Among 11 crystals of space group I4mm, we look for one whose mean nearest-neighbour distance lies within 0.020 Å of 2.707 Å. The calculations use VASP at the PBE level, one candidate at a time.

For all candidates, the mean atomic mass is available in advance:

<table>
<tr><th>candidate</th><th>mean atomic mass (u)</th></tr>
<tr><td>HfInFe2Sb</td><td>105.4</td></tr>
<tr><td>CeNi2SiGe</td><td>71.6</td></tr>
<tr><td>Ti2CoCu3W2</td><td>89.1</td></tr>
<tr><td>Co3NiRu</td><td>67.3</td></tr>
<tr><td>K2OsI5Br</td><td>109.2</td></tr>
<tr><td>LaNi2SiPb</td><td>98.3</td></tr>
<tr><td>Zr3Hf4C3N4</td><td>77.1</td></tr>
<tr><td>HfTaNbC3</td><td>81.4</td></tr>
<tr><td>Pt6SbP</td><td>165.4</td></tr>
<tr><td>Sr3ZrMoO7</td><td>46.8</td></tr>
<tr><td>SrLi2TaNbO7</td><td>40.6</td></tr>
</table>

In earlier results for crystals of space group I4mm, crystals whose mean atomic mass is higher mostly have a mean nearest-neighbour distance that is larger as well. This trend steers the search.

For the first candidate, Sr3ZrMoO7, the result is 2.177 Å. The result lies below the target. We therefore move to a higher mean atomic mass and try K2OsI5Br (109.2 u), which gives 2.938 Å. Linear estimate for the mean atomic mass at the target: about 90.3 u. Nearest remaining candidate: Ti2CoCu3W2, at 89.1 u, giving 2.547 Å. A linear estimate from the last two results suggests a mean atomic mass of roughly 97.3 u. The nearest remaining candidate is LaNi2SiPb, at 98.3 u, which yields 2.536 Å. The result for LaNi2SiPb moved away from the target, contrary to the rule of thumb, so the mean atomic mass does not determine the outcome on its own. The search continues. As the value falls short of the target, a crystal with a higher mean atomic mass is chosen next. This is HfInFe2Sb, at 105.4 u, and the result is 2.702 Å. With this result inside the tolerance, the crystal sought has been found.